Finding the share of Te replaced by Se for a target mean nearest-neighbour distance in MgCdTeS (P3m1)

The goal is a mean nearest-neighbour distance of 2.56 Å for MgCdTeS (P3m1), within 0.01 Å. The setting varied is the share of Te replaced by Se. Calculations use PET-MAD-S 1.6 in UPET. The available settings are limited to 0, 33.3, 66.7 and 100 %.

Run one uses 33.3 %. It yields 2.54 Å. Since the value is too low, the setting has to change. Which way to change it is unknown after one run. The run at 0 % gives 2.56 Å. The result is close enough to the target. The search finishes after two runs.